## Finding the shear strain between [110] and [001] that gives CoSi2 (fluorite) a desired mean nearest-neighbour distance

The question addressed here is at which shear strain between [110] and [001] the mean nearest-neighbour distance of CoSi2 (fluorite) reaches 2.3099 Å, within 0.0010 Å, and it is answered by PBE calculations in VASP 6.6.1. Calculations are available only at 0, +2.25, +4.5 and +6.75 %, so the answer can be given only in terms of these settings.

A first calculation at 0 % gives a value of 2.3200 Å.

With the first run at one end of the range producing a value that was too high, only settings lying on one side were left to examine. Of these, +4.5 % came next, and the result was 2.3005 Å.

The last two runs, joined by a straight line, suggest that the target lies at about +2.3 %. The next run therefore uses +2.25 %, the nearest setting available, and gives 2.3098 Å.

The result is thus within the tolerance, which concludes the search after three runs.